The thickness of a film with (11-20) faces is sought at which Al2Ga2SbAs3 (R3m) has an ionisation energy of 5.30 eV, to within 0.02 eV. The ionisation energy is calculated with r2SCAN using the unnamed code. The crystal structures had been relaxed beforehand with PBE. Calculations are available only at the following settings: 4.1, 6.2, 8.3 and 10.4 Å.

Run 1 is made at 10.4 Å and gives 5.14 eV. The first run used the extreme setting at one end of the available range, and its value was already too low. Only settings on one side of it could therefore raise the value, and the next run used 6.2 Å, which gave 5.30 eV. The result agrees with the target of 5.30 eV within the tolerance, so no further runs were made.